This entry searches 9 crystals of space group Imm2 for a bulk modulus of 352.23 GPa within 9.00 GPa. Each candidate is calculated in turn with PBEsol in the unnamed plane-wave code. Known volume per atom of the candidates, from earlier calculations:

| candidate | volume per atom (Å³) |
|---|---|
| Cd4HgTe4Se | 33.0 |
| Zn3TeSeS | 23.0 |
| Mg2Zn2CdS5 | 21.6 |
| Hg3TeSeS | 29.4 |
| Cd3TeSeS | 28.8 |
| ZrHfTiN3 | 10.9 |
| Si2Ge3Sn | 23.4 |
| TaNbN2 | 10.7 |
| ZnCdHgS3 | 22.9 |

Among crystals of space group Imm2, a larger volume per atom has mostly gone with a lower bulk modulus in earlier results. The choice of the next candidate relies on this, within crystals of space group Imm2 only.

The first candidate is ZrHfTiN3, with a bulk modulus of 274.89 GPa. The result falls short of the target. Next is TaNbN2, whose volume per atom is smaller at 10.7 Å³, and it gives 349.57 GPa. This crystal is the one sought, and the search ends after two runs.